Which biaxial strain in the (0001) plane gives ZnCd2Hg2Te5 (R3m) a density of 6.339 g/cm³, within 0.009 g/cm³? This is found by calculation, with PBE in VASP. Runs are possible only at -0.75, 0, +0.75 and +1.5 %.

Starting at 0 %, the value comes out at 6.284 g/cm³.

The value so far is too low. Since stretching a crystal usually lowers its density, the next setting is -0.75 %, on the side this points to. It gives 6.345 g/cm³.

This lies close enough to the target of 6.339 g/cm³, and the search stops after two runs.

By interpolation, the setting for exactly 6.339 g/cm³ is about -0.676 %.